### Finding the biaxial strain in the (001) plane that gives Ru2SiGe (Pmn2_1) its desired mean nearest-neighbour distance

Calculations with PBEsol, performed in VASP, are used to locate the biaxial strain in the (001) plane at which Ru2SiGe (Pmn2_1) has a mean nearest-neighbour distance of 2.449 Å, within 0.001 Å. Calculations are available only at the following settings: -1, -0.5, 0, +0.5 and +1 %.

Starting at 0 % gives a value of 2.455 Å. It is well established that stretching a crystal usually moves its atoms apart. As the current result was too high, the setting -0.5 % was the sensible next choice, and it returned 2.449 Å. The value is acceptably close to 2.449 Å, and no further runs are required.